## Search among crystals that contain tellurium for a crystal with a set effective hole mass

Among 12 crystals that contain tellurium, a crystal with an effective hole mass of 1.159 mₑ, within 0.040 mₑ, is sought. Candidates are calculated one after the other with PBE in VASP 6.6.1. For each candidate, the minimum direct gap has been determined in earlier calculations. These values are collected in the table below.

```
candidate       structure  minimum direct gap (eV)
Cd4Pb2TeS5           P3m1                     1.08
SrLi3InTe4          P-43m                     0.96
Y2Te2Se             P-6m2                     1.41
Cd8Te3Se2S3            Pm                     0.38
MgPb4Te2Se3            Cm                     0.92
TiFeTe       half-Heusler                     1.44
Mg4ZnTe3S2            R3m                     1.30
Zn4SnTeSe4            R3m                     0.66
BaMgTe4            P2_1/c                     1.14
Pb5Te3SeS            I4mm                     0.55
Cd3PbTe4              R3m                     0.93
SnTeO4               Cmmm                     1.70
```

In choosing candidates, use is made of earlier results for crystals that contain tellurium, in which a larger effective hole mass was mostly found where the minimum direct gap was larger.

A first calculation was made for Pb5Te3SeS, giving 0.154 mₑ. Since the result was too low, TiFeTe was chosen next for its larger minimum direct gap of 1.44 eV. A value of 1.182 mₑ was obtained. The result matches the target, 1.159 mₑ, and this crystal is accepted. The search is completed after two runs.